Adjusting biaxial strain in the (100) plane to reach a target volume per atom in Sn (I4_1/amd)

The question is: what biaxial strain in the (100) plane brings the volume per atom of Sn (I4_1/amd) to 26.74 Å³, to within 0.04 Å³? The calculations use PBEsol in the unnamed plane-wave code. The available settings are -0.8, 0, +0.8 and +1.6 %. Values between them cannot be run.

Run 1 is at +1.6 % and gives 27.00 Å³. The next run uses +0.8 % and gives 26.97 Å³. This choice follows from two facts: the value so far is too high, and stretching a crystal usually gives it more volume. The direction was right, but the step was too small. A run at 0 %, further in the same direction, gives 26.86 Å³. A linear estimate from the last two runs puts the target near -0.87 %. We use the closest available setting, -0.8 %. It gives 26.67 Å³. No available setting meets the tolerance. The settings -0.8 % and 0 % are neighbours, and the target of 26.74 Å³ falls between their results. Of these, -0.8 % comes closest, with 26.67 Å³. Linear interpolation between them places the target at about -0.51 %.